**What biaxial strain in its plane gives Ga4TeSeS2 (single layer) the band gap we want?**

At which biaxial strain in its plane does the band gap of Ga4TeSeS2 (single layer) reach 1.832 eV, give or take 0.003 eV? Calculations with r2SCAN+D3(BJ) in VASP can answer that. The choice is limited to the settings that can actually be calculated, namely 0, +1, +2 and +4 %.

We start at 0 % and get 1.850 eV. The opening run sat at one end of the range of settings, and its value was too high. With only one direction left to explore, we move to +1 %, which produces 1.841 eV.

A linear estimate from the last two runs points to about +2.0 %. The nearest setting we can use is +2 %, and it gives 1.827 eV. No setting hits the target. The target of 1.832 eV lies between the results for +1 % and +2 %, two neighbouring settings, yet neither comes within the tolerance. The closest is +2 %, at 1.827 eV. A straight line between the two results would reach the target at about +1.6 %.